### Finding the biaxial strain in the (001) plane that gives SnO2 (rutile) a wanted minimum direct gap

We want the minimum direct gap of SnO2 (rutile) to come to 1.03 eV, within 0.02 eV, by changing the biaxial strain in the (001) plane. Calculations with PBEsol in Quantum ESPRESSO show when it does. Keep in mind that runs can be done at -2.4, -1.6, -0.8 and 0 % and nowhere in between.

A first run at 0 % gives 0.84 eV. The first result, taken at an end of the range, was too low. That leaves settings on one side only, so we go on with -1.6 %, which yields 0.98 eV.

From the last two runs, a linear estimate puts the target at about -2.17 %. At -2.4 %, the nearest available setting, the result is 1.06 eV. Here the search ends without a match. The results for -2.4 % and -1.6 % bracket 1.03 eV, but neither is close enough. The best available is -2.4 %, giving 1.06 eV. Straight-line interpolation puts the target at about -2.10 %.